This page records a search for the biaxial strain in the (001) plane that brings the in-plane stress of HfCo2Si2 (I4/mmm) to -6.3 GPa (tolerance 0.6 GPa), using PBEsol as implemented in GPAW 26.7.0. Only the following settings can be computed: -1.6, -0.8, +0.8 and +1.6 %.

Starting at -0.8 %, the calculation returns -3.1 GPa. The result up to this point is too high. Given that more stretching needs more tensile stress, the setting -1.6 % is taken next, and it gives -6.4 GPa.

The tolerance is satisfied with this run, which concludes the search after two runs. An interpolation between the runs places the exact target of -6.3 GPa near -1.576 %.